Calculations with SevenNet-0 in SevenNet were made, one candidate at a time, to find which of 15 crystals that contain aluminium reached a maximum zone-centre phonon frequency without LO shift of 702 cm⁻¹, within 20 cm⁻¹. The volume per atom of each candidate was already known from earlier calculations and is listed below.

| candidate | structure | volume per atom (Å³) |
|---|---|---|
| Mn3Al6NiCu2 | P2/m | 12.9 |
| AlGaCu2O4 | Pnnm | 10.8 |
| AlGaAuSb3 | Imm2 | 30.5 |
| YAlNi4 | P-6m2 | 14.2 |
| AlGaCu2O4 | P-3m1 | 10.8 |
| LuScAl2O6 | Pmma | 10.0 |
| Hf4AlGaC2 | P-6m2 | 16.8 |
| Al4SiO8 | C2/m | 9.8 |
| Ti2AlO5 | Cmcm | 11.1 |
| AlGaInP3 | Cm | 22.5 |
| La2ScAlO6 | P4/mmm | 12.3 |
| Al2Ga2SnO8 | C2/m | 11.3 |
| Al2RuBiO6 | R3 | 10.5 |
| AlCuAg | half-Heusler | 17.5 |
| Al2B3Sb5 | Imm2 | 22.1 |

In selecting candidates, I relied on the trend found earlier for crystals that contain aluminium: those with a larger volume per atom mostly showed a lower maximum zone-centre phonon frequency without LO shift.

1. Starting with LuScAl2O6, the maximum zone-centre phonon frequency without LO shift was found to be 764 cm⁻¹.
2. As the result lay above the target, Al2Ga2SnO8 was taken next for its larger volume per atom of 11.3 Å³, and it gave 740 cm⁻¹.
3. From the last two results, a straight line suggested a volume per atom of about 13.4 Å³. Among those left, Mn3Al6NiCu2 was nearest at 12.9 Å³, and its result was 346 cm⁻¹.
4. The value fell short of the target, and La2ScAlO6, whose volume per atom of 12.3 Å³ was smaller, was calculated next. It gave 726 cm⁻¹.

No candidate was found to meet the requirement. From the computed values and the search rule, the volume per atom of the wanted crystal was expected to lie between 12.3 Å³ and 12.9 Å³. None of the candidates not yet calculated fell there. The best result remained 726 cm⁻¹, obtained for La2ScAlO6, after four runs in total.